One at a time, 8 crystals that contain iridium are calculated with MACE-MPA-0+D3(BJ) in MACE 0.3.16 until one has a formation energy of -0.7028 eV/atom, within 0.0400 eV/atom.

The candidates and their known mean atomic mass are as follows:

```
candidate	mean atomic mass (u)
ZrMnIrGe (F-43m)	103
Na4IrO4 (I4/m)	39
TaIrTe4 (Pmn2_1)	147
TiMnIrGe (F-43m)	92
HfMnIrGe (F-43m)	125
CoIrSi2 (P2_1)	77
IrAs2 (P2_1/c)	114
K4IrO4 (I4/m)	46
```

Earlier results for crystals that contain iridium show that those with a higher mean atomic mass mostly have a higher formation energy. This guides the choice. Calculated first, ZrMnIrGe gives -0.4043 eV/atom. The value is too high, so CoIrSi2 is tried next for its lower mean atomic mass of 77 u. It gives -0.7153 eV/atom. Being close enough to -0.7028 eV/atom, this crystal ends the search.